Runs with PBEsol in GPAW 26.7.0 with local orbitals are used to pin down the strain along a shortest lattice vector under uniaxial stress at which the band gap of GaInS2 (single layer) equals 1.84 eV, to within 0.01 eV. Before these calculations, all structures were relaxed with PBE. Only -0.5, 0, +0.5 and +1 % are on offer as run settings.

First run at 0 %: 1.80 eV.

The value is below the target. With only one point the direction is unknown, so we try +1 %, which gives 1.72 eV.

A straight line through the last two runs reaches the target at about −0.50 %. The nearest setting available is −0.5 %, which gives 1.84 eV.

That is near enough to 1.84 eV. Search finished after three runs.